# How the biaxial strain in the (11-20) plane can bring Al2PN (R3m) to a wanted volume per atom

In this section I look for the biaxial strain in the (11-20) plane that brings the volume per atom of Al2PN (R3m) to 14.948 Å³, within 0.030 Å³, with calculations done in CP2K 2026.2 at the LDA level. Only the settings -1, 0, +1 and +2 % were available for the runs.

A first run was made at 0 % and gave 14.587 Å³.
Physics gives a clear hint here: stretching a crystal usually gives it more volume. With the value too low, the next setting to try was +1 %, and it produced 14.779 Å³.
Drawing a straight line through the last two results, the target would be reached at about +1.9 %. The closest setting available is +2 %, and it gives 14.957 Å³.
This is close enough to the target of 14.948 Å³, so the search ended after three runs.